The maximum zone-centre phonon frequency without LO shift of AlInSbAs (P3m1) as the biaxial strain in the (10-10) plane is varied

We want to know the biaxial strain in the (10-10) plane for which the maximum zone-centre phonon frequency without LO shift of AlInSbAs (P3m1) comes to 334.91 cm⁻¹ within 0.10 cm⁻¹. Calculations with PBEsol, carried out in the unnamed plane-wave code, will tell us. The set of possible settings is fixed: runs can be made at -0.75, 0, +0.75 and +1.5 %, but not at any other value.

The first calculation, at 0 %, yields 335.22 cm⁻¹. Because the result is too high and a single run says nothing about the direction, we add a run at +1.5 %. The result is 330.37 cm⁻¹. One of the runs at 0 % and +1.5 % is above the target and the other below, so we choose +0.75 % between them. The result is 334.89 cm⁻¹. Since the value now falls within the tolerance, no further runs are needed, and the search finishes after three runs.